Target for Ta2C (CdI2 type): mean nearest-neighbour distance of 2.193 Å, tolerance 0.001 Å. The setting varied is pressure. Calculations use MACE-MPA-0 in MACE 0.3.16. Runs are possible only at 0, 3, 6 and 9 GPa.

The first calculation, at 9 GPa, returns 2.176 Å. Current result: too low. Because pressure usually brings the atoms closer together, 3 GPa is the setting to try next. The run gives 2.188 Å. The last two runs put the target at about 0.5 GPa on a straight line. The closest setting, 0 GPa, gives 2.194 Å. Close enough to the target of 2.193 Å. Search finished.